Searching crystals of space group Pm for a wanted formation energy

To find a formation energy of −1.0055 eV/atom within 0.0400 eV/atom among 11 crystals of space group Pm, we calculated the candidates one at a time with PBE+D3(BJ) in VASP.

The table below lists the volume per atom of each candidate, as found in earlier calculations.

| candidate | volume per atom (Å³) |
|---|---|
| Hf2Ti2Br3N4Cl | 19.16 |
| VPtSe2S2 | 18.70 |
| Bi4Sb4Te3Se3S6 | 27.22 |
| TiVSe3S | 19.01 |
| TaReS4 | 17.61 |
| ZrWTe2S2 | 23.39 |
| ZrHfTeSeS2 | 24.77 |
| Al2Ga2In4Se5S3 | 25.80 |
| Ga4In4Se5S3 | 25.86 |
| Sc2Sb2Te3Se3 | 25.36 |
| PtSnSeS3 | 20.79 |

The choice is guided by earlier results for crystals of space group Pm, where the formation energy is mostly higher when the volume per atom is larger. First up is VPtSe2S2. Its formation energy comes out at −0.5473 eV/atom. Too high. We move to a smaller volume per atom and try TaReS4 (17.61 Å³), which gives −1.0088 eV/atom. This is the crystal the search was after, found after two runs.